For MgCdSeS (P3m1), the share of Mg replaced by Hg required for a volume per atom of 27.37 Å³ within 0.10 Å³ is located by successive PET-OMat-S runs in UPET. Calculations are available only at the following settings: 0, 25, 50, 75 and 100 %.

At 25 %, the initial calculation yields 26.95 Å³.

The value falls short of the target, and the direction of change is not yet known. A run at 75 % gives 27.92 Å³.

Taking the last two results as linear gives about 47 % for the target. The nearest available setting is 50 %, with 27.42 Å³.

The target of 27.37 Å³ is thus reached within tolerance after three runs.